**Matching a wanted band gap within crystals that contain sulfur**

Out of 11 crystals that contain sulfur, which has a band gap of 2.8 eV, within 0.1 eV? I computed candidates one after another with B3LYP in the unnamed plane-wave code. Relaxation was done separately, with PBE.

For all candidates the mean atomic mass is known already:

<table>
<tr><th>candidate</th><th>mean atomic mass (u)</th></tr>
<tr><td>Zr3HfS8 (P-4m2)</td><td>59.05</td></tr>
<tr><td>AlGa2InS6 (Cm)</td><td>47.36</td></tr>
<tr><td>MgS2 (R-3m)</td><td>29.48</td></tr>
<tr><td>BaS2 (C2/c)</td><td>67.15</td></tr>
<tr><td>Be3CdTe2S2 (R3m)</td><td>57.35</td></tr>
<tr><td>ZnBe3Te2S2 (R3m)</td><td>51.47</td></tr>
<tr><td>ScBSO2 (Cc)</td><td>23.96</td></tr>
<tr><td>Na2SO4 (Cmcm)</td><td>20.29</td></tr>
<tr><td>Be3HgTe2S2 (R3m)</td><td>68.37</td></tr>
<tr><td>Cu2GeS3 (Cc)</td><td>49.32</td></tr>
<tr><td>ScBS2O (Cc)</td><td>27.18</td></tr>
</table>

Among crystals that contain sulfur, those with a higher mean atomic mass have mostly had a smaller band gap in earlier results. That guides which candidate to try.

I started with MgS2. Its band gap comes out as 2.5 eV. Fell short. Next, ScBSO2, whose mean atomic mass is lower at 23.96 u, gives 4.7 eV. Linear estimate: the target sits at a mean atomic mass near 28.73 u. Of the remaining candidates, ScBS2O (27.18 u) is closest, giving 3.6 eV. Result: nothing found. To reach 2.8 eV, the crystal would need a mean atomic mass in the range 27.18 u to 29.48 u, judging by the runs so far and the search rule. None of the candidates not yet tried lies there. The closest was MgS2, with 2.5 eV.